A target volume per atom among crystals of space group Imma

Which of 14 crystals of space group Imma has a volume per atom of 28.8 Å³, within 0.7 Å³? The volume per atom is calculated for one candidate at a time with MACE-MPA-0 in MACE.

Known values of mean atomic mass for all candidates:

| candidate | mean atomic mass (u) |
|---|---|
| InTl | 159.6 |
| FePdB2 | 46.0 |
| TiSnS4 | 49.1 |
| HfSnS4 | 70.9 |
| GeSnSe4 | 84.5 |
| In2PTe | 97.1 |
| ZrTaAl4 | 63.4 |
| NbCoCu | 71.8 |
| ZnCdSb2O7 | 48.5 |
| InGaZnO4 | 44.8 |
| YCoCu | 70.5 |
| ZrSnS4 | 56.4 |
| BaCu2PbTe4 | 122.8 |
| InCu | 89.2 |

Earlier results for crystals of space group Imma show that those with a higher mean atomic mass mostly have a larger volume per atom. This guides the choice.

1. The search starts with FePdB2, which yields 9.2 Å³.
2. The result lies below the target. A crystal with a higher mean atomic mass comes next, BaCu2PbTe4 (122.8 u), and gives 31.1 Å³.
3. The last result is above the target, so In2PTe follows, whose mean atomic mass of 97.1 u is lower. It yields 29.3 Å³.

This crystal is the match, and the search concludes.